**Bi2Sb2Te3S3 (Cm): adjusting share of S replaced by Se to reach a set lattice parameter a**

The lattice parameter a of Bi2Sb2Te3S3 (Cm) should come to 7.161 Å, within 0.006 Å. The share of S replaced by Se that achieves this is sought with PBE+D3(BJ) in VASP. At 0, 16.7, 50, 83.3 and 100 % a run is possible, and at no other setting.

Run one: 100 %, giving 7.288 Å. Already at an end of the range, the first run gave a value that is too high. That leaves settings on one side only. Next is 83.3 %, which gives 7.267 Å. The last step went the right way but not far enough. Next comes 50 %, further on. It gives 7.220 Å. That step moved toward the target, not far enough. A run at 16.7 % yields 7.183 Å. Going the same way, the search continues at 0 %. Result: 7.164 Å. Here the search ends, since the result is within the tolerance.